## Choice of share of Cd replaced by Zn for a target lattice parameter a of CdO (rock salt)

Target: a lattice parameter a of 4.324 Å for CdO (rock salt), within 0.020 Å. The share of Cd replaced by Zn is varied, and each run is calculated with MACE-MPA-0 in MACE 0.3.16. Results can be obtained for 0, 25, 50, 75 and 100 %, but not for intermediate or other settings.

A first run at 75 % gives 4.472 Å. This lies above the target. To find the direction, a second run is made at 25 %, which gives 4.685 Å. The last step went the wrong way, so 100 %, on the other side, is next. It gives 4.334 Å. This satisfies the target within tolerance, and the search ends.

All runs described above, in the order performed:

| share replaced (%) | a (Å) |
|---|---|
| 75 | 4.472 |
| 25 | 4.685 |
| 100 | 4.334 |